**Tuning the minimum direct gap of K3P (P6_3/mmc) through the thickness of a film with (0001) faces**

The aim of this part of the work was to locate the thickness of a film with (0001) faces for which the minimum direct gap of K3P (P6_3/mmc) equals 1.668 eV within a tolerance of 0.005 eV. The calculations were carried out with PBE0@PBE in GPAW 26.7.0. Structural relaxation had been carried out separately with LDA before the properties were computed. Since runs are possible only at 4.9, 9.7, 14.6 and 19.4 Å, the answer is restricted to these values.

An initial calculation at 14.6 Å yields 1.756 eV.

The value is above the target, but a single point cannot reveal which way to move, so a further calculation at 4.9 Å was performed. It gives 1.669 eV. The result is thus within the tolerance, and the search concluded after two runs in total.